The question is which of 8 crystals that contain sulfur has a minimum direct gap of 2.4 eV, to within 0.1 eV. The minimum direct gap is calculated for one candidate at a time with the unnamed plane-wave code at the PBE+D3(BJ)-ATM level. For each candidate the volume per atom has been computed before, and the results are set out here.

| candidate | structure | volume per atom (Å³) |
|---|---|---|
| NbCu3Se3S | R3m | 21.4 |
| In2SeS | P-3m1 | 28.1 |
| ZrPtS4 | P2/m | 20.0 |
| GaInSeS | P3m1 | 25.4 |
| LiScS2 | R-3m | 17.1 |
| NaLiS2 | P3m1 | 18.6 |
| LaBiS2O | P4/nmm | 22.6 |
| AlGaIn2S6 | P-6m2 | 20.8 |

Among crystals that contain sulfur, a larger volume per atom has generally gone together with a smaller minimum direct gap in earlier results. The search makes use of this. The calculation for LaBiS2O, the first candidate, yields 0.9 eV. The next candidate, LiScS2, has a smaller volume per atom, namely 17.1 Å³, since the last result was too low. Its value is 2.4 eV. This is the crystal that was looked for, and no further candidates need be examined.